We ask at which biaxial strain in the (10-10) plane the mean nearest-neighbour distance of Al3Sb2As (P3m1) reaches 2.568 Å, within 0.002 Å, and answer this with calculations using revTPSS in VASP 6.6.1. We restrict the runs to -3, -2, -1 and 0 %, and no intermediate settings are computed.

The first run, at −1 %, gives 2.555 Å. The search now has a value that is too low. Because stretching a crystal usually moves its atoms apart, it turns to 0 %, and this run produces 2.568 Å. The value now falls within the tolerance, which ends the search after two runs.